**Exciton binding energy across crystals that contain carbon: search for a target value**

Using VASP 6.6.1 with G0W0+BSE, candidates from 8 crystals that contain carbon are calculated one by one until one has an exciton binding energy of 3.414 eV within 0.080 eV. All crystal structures had been relaxed with r2SCAN before these calculations.

Listed below is the refractive index at 589 nm with excitons for each candidate, taken from earlier calculations.

```
candidate  structure  refractive index at 589 nm, with excitons
Hf2CN4         P-3m1                                        2.5
CaCdC2O6         R-3                                        1.8
Zr2CN4         P-3m1                                        2.7
BaCN2           R-3m                                        1.8
MgCN2           R-3m                                        1.8
CuBC4N4        P-43m                                        1.9
CaZnC2O6         R-3                                        1.8
CaMgC2O6         R-3                                        1.7
```

Earlier results for crystals that contain carbon show that those with a higher refractive index at 589 nm with excitons mostly have a smaller exciton binding energy. This guides the choice.

For CaZnC2O6, the first candidate, the exciton binding energy is 2.465 eV. That is too low, so a crystal with a lower refractive index at 589 nm with excitons is next: CaMgC2O6, whose refractive index at 589 nm with excitons is 1.7. It gives 3.364 eV. This crystal is the one sought, matching 3.414 eV. The search ends after two runs.